**A target maximum gap near the Fermi level among mercury-doped crystals**

The target is a maximum gap near the Fermi level of 1.075 eV, with a tolerance of 0.090 eV. We compute candidates from 14 mercury-doped crystals one after the other, using PBEsol in the unnamed plane-wave code.

Earlier calculations give the distance to the site's neighbours for every candidate, as the following table shows.

```json
[
  {"candidate": "AlAsN2O", "crystal structure": "Cc", "defect": "Hg-doped, cell of 30 atoms", "mean distance to neighbours (Å)": 2.19},
  {"candidate": "MgInAg2F7", "crystal structure": "Imma", "defect": "Hg-doped, cell of 44 atoms", "mean distance to neighbours (Å)": 2.32},
  {"candidate": "ScAl2N3", "crystal structure": "P6_3mc", "defect": "Hg-doped, cell of 36 atoms", "mean distance to neighbours (Å)": 2.20},
  {"candidate": "CdSe", "crystal structure": "zinc blende", "defect": "Hg-doped, cell of 32 atoms", "mean distance to neighbours (Å)": 2.65},
  {"candidate": "AlIn3Se4", "crystal structure": "–", "defect": "Hg-doped, sheet, cell of 24 atoms", "mean distance to neighbours (Å)": 2.73},
  {"candidate": "InTe", "crystal structure": "–", "defect": "Hg-doped, sheet, cell of 36 atoms", "mean distance to neighbours (Å)": 2.80},
  {"candidate": "AlGaO3", "crystal structure": "R32", "defect": "Hg-doped, cell of 40 atoms", "mean distance to neighbours (Å)": 2.22},
  {"candidate": "Ag2SiTe3", "crystal structure": "Cmc2_1", "defect": "Hg-doped, cell of 36 atoms", "mean distance to neighbours (Å)": 2.84},
  {"candidate": "AlGa2InO6", "crystal structure": "R3", "defect": "Hg-doped, cell of 40 atoms", "mean distance to neighbours (Å)": 2.23},
  {"candidate": "GaInO3", "crystal structure": "P6_3/mmc", "defect": "Hg-doped, cell of 40 atoms", "mean distance to neighbours (Å)": 2.27},
  {"candidate": "Al3In2As5", "crystal structure": "Imm2", "defect": "Hg-doped, cell of 30 atoms", "mean distance to neighbours (Å)": 2.60},
  {"candidate": "AlGa2In3P6", "crystal structure": "P31m", "defect": "Hg-doped, cell of 36 atoms", "mean distance to neighbours (Å)": 2.50},
  {"candidate": "InAlSb2", "crystal structure": "R3m", "defect": "Hg-doped, cell of 28 atoms", "mean distance to neighbours (Å)": 2.75},
  {"candidate": "Al2O3", "crystal structure": "R-3c", "defect": "Hg-doped, cell of 70 atoms", "mean distance to neighbours (Å)": 2.19}
]
```

Among mercury-doped crystals, a larger distance to the site's neighbours has mostly gone together with a smaller maximum gap near the Fermi level in earlier results, and the search makes use of this.

For Hg-doped AlIn3Se4, the first candidate, we obtain a maximum gap near the Fermi level of 1.568 eV. Too high. Next comes Hg-doped InTe, with a larger distance to the site's neighbours of 2.80 Å. We obtain 1.185 eV. The last two results define a line that meets the target at a distance to the site's neighbours of roughly 2.82 Å. We choose Hg-doped Ag2SiTe3, with 2.84 Å, and get 0.254 eV. The search ends here without a match. The results so far and the search rule place the wanted distance to the site's neighbours between 2.80 Å and 2.84 Å, but none of the untried candidates falls in that range. The closest value comes from Hg-doped InTe, at 1.185 eV.